Using SevenNet-l3i5 in SevenNet 0.13.0, we look for the strain along [0001] under uniaxial stress that brings the transverse strain of Mg3Zn2O5 (R-3m) to 0.4 %, with a tolerance of 0.1 %. The available settings are limited to -3, -1.5, +1.5 and +3 %.

We start at +1.5 % and get -0.3 %. Our current value is too low, and a crystal that is stretched in one direction usually shrinks across it. The search therefore moves to -3 %, which gives 0.7 %. A straight line through the last two runs reaches the target at about -1.7 %. The nearest setting available is -1.5 %, which gives 0.4 %. That is within the tolerance, so the search ends here.